We wish to know the biaxial strain in the (001) plane at which the density of NaLiNi2O4 (C2/m) comes to 4.56 g/cm³, give or take 0.01 g/cm³. Calculations with PET-OMat-S, carried out in UPET 0.3.1, will settle the question. We are restricted to the settings -2, -1, 0, +1 and +2 %, since runs are possible at these and at no others.

We begin at 0 % and obtain 4.63 g/cm³. As the current value is too high and stretching a crystal usually lowers its density, the search moves to +1 %. This gives 4.56 g/cm³. We are within the tolerance, so the search is complete.